### The density of TaVO4 (I-4m2) as a function of biaxial strain in the (110) plane

This section follows a search for the biaxial strain in the (110) plane at which the density of TaVO4 (I-4m2) equals 6.66 g/cm³ within 0.01 g/cm³, using LAK in VASP 6.6.1. The calculations can only be run at the following settings: -3, -2, -1 and 0 %.

At −1 %, the starting point, the result is 6.64 g/cm³.
Our current result is too low. We know from physics that stretching a crystal usually lowers its density. This points to −3 % as the next setting, and the calculation gives 6.78 g/cm³.
With the target between the values at −3 % and −1 %, the next setting is −2 %, between the two, and the result is 6.71 g/cm³.
The search therefore ends without a setting that reaches the target within the tolerance. The results for −2 % and −1 %, which sit next to each other in the range, bracket the target of 6.66 g/cm³, but both lie outside the tolerance. The best we can report is −1 %, with 6.64 g/cm³, and a linear interpolation places the target at roughly −1.3 %.